Searching crystals that contain boron for a target mean nearest-neighbour distance

This search asks which of 11 crystals that contain boron reaches a mean nearest-neighbour distance of 2.122 Å, within 0.020 Å. The mean nearest-neighbour distance is computed for a single candidate at each step, with WC in GPAW 26.7.0. Here are the candidates together with their known mean atomic mass.

| candidate | structure | mean atomic mass (u) |
|---|---|---|
| AlBP2 | P3m1 | 24.9 |
| InBP2 | P3m1 | 46.9 |
| AlGaBAs3 | P3m1 | 55.4 |
| BPO4 | I-4 | 17.6 |
| AlB3P4 | P-4m2 | 22.9 |
| GaBP2 | P3m1 | 35.6 |
| Ta2WB6 | R-3m | 67.8 |
| B3SbAs2 | Imm2 | 50.7 |
| AgBO2 | I-42d | 37.7 |
| AlB2N3 | Imm2 | 15.1 |
| InBN2 | R3m | 38.4 |

Among crystals that contain boron, a higher mean atomic mass has mostly gone with a larger mean nearest-neighbour distance in earlier results, which helps us decide what to try.

Our first calculation is for AlB2N3, and it gives a mean nearest-neighbour distance of 1.614 Å. The value falls short, so we look for a higher mean atomic mass. InBP2 has 46.9 u and gives 2.124 Å. This crystal is the one we were looking for, and the search stops here.